At what strain along [001] under uniaxial stress does Ge5SnN8 (F-43m) have a volume per atom of 10.778 Å³, to within 0.006 Å³? I find out with calculations in GPAW 26.7.0, using PBE. I can only run calculations at the following settings: -1.6, -0.8, 0, +0.8 and +1.6 %.

The first run, at +1.6 %, gives 10.897 Å³. Because stretching a crystal usually gives it more volume, a value that is too high tells me which side to search. I choose +0.8 % and obtain 10.865 Å³.

On a straight line through the last two runs the target lies at about -1.37 %, so I go to -1.6 %, the nearest setting on offer. It gives 10.777 Å³. The result falls inside the tolerance, and I stop the search at this point.